The aim was a band gap of 0.833 eV for GaAs (zinc blende), within 0.070 eV, by adjusting the share of As replaced by P. All runs were PBE calculations in VASP 6.6.1. Bear in mind that the only settings available for runs are 0, 25, 50, 75 and 100 %.

A first calculation at 75 % came out at 1.159 eV.

Since the result is above the target and one run says nothing about the direction, I ran a second calculation at 50 %, which came to 0.805 eV. That falls within the tolerance, so no further runs were needed.